Calculations with PET-OMat-S+D3(BJ) in UPET are used to find which of 12 point defects in crystals that contain boron reaches a defect formation energy of 1.455 eV, within 0.300 eV. We go through the candidates one by one.

For every candidate, the outward shift of the neighbours is already known from earlier calculations. Here they are.

```
candidate	crystal structure	defect	mean outward shift of neighbours (Å)
RbBe2BO3F2	R32	B vacancy, cell of 35 atoms	0.1
Ga5BAs6	Pmm2	As vacancy (site 1 of 4), cell of 23 atoms	0.4
Al2InB5N8	I-4m2	In-on-Al antisite, cell of 32 atoms	0.2
BAs	zinc blende	B vacancy, cell of 53 atoms	-0.1
Al2GaB3P3N3	P-62m	Al-on-B antisite (site 2 of 2), cell of 36 atoms	-0.1
Al3BN4	Cmc2_1	B vacancy, cell of 31 atoms	0.3
B6As	R-3m	As-on-B antisite (next to 6 B), cell of 28 atoms	0.2
AlB2P3	P3m1	Al vacancy, cell of 23 atoms	-0.3
SrB6	Pm-3m	Sr vacancy, cell of 55 atoms	0.0
AlBPN	P-6m2	B-on-P antisite, cell of 48 atoms	-0.2
Al2GaB3N6	Cm	B vacancy (site 3 of 3), cell of 35 atoms	0.4
Al2InBP4	P3m1	Al vacancy (site 1 of 2), cell of 31 atoms	-0.2
```

A trend from earlier results guides the choice. Among point defects in crystals that contain boron, those whose outward shift of the neighbours is larger mostly have a defect formation energy that is higher. First in line is the As-on-B antisite in B6As. The calculated defect formation energy is 3.238 eV. We are above the target, so the next crystal should have a smaller outward shift of the neighbours. The B vacancy in RbBe2BO3F2 fits, with 0.1 Å, and gives 11.309 eV. The rule of thumb fails for the B vacancy in RbBe2BO3F2. Its result lies further from the target, so the outward shift of the neighbours does not tell the whole story. We go on. We are above the target, so the next crystal should have a smaller outward shift of the neighbours. The Al vacancy in AlB2P3 fits, with -0.3 Å, and gives 1.223 eV. That is close enough to 1.455 eV, and the search ends with this crystal.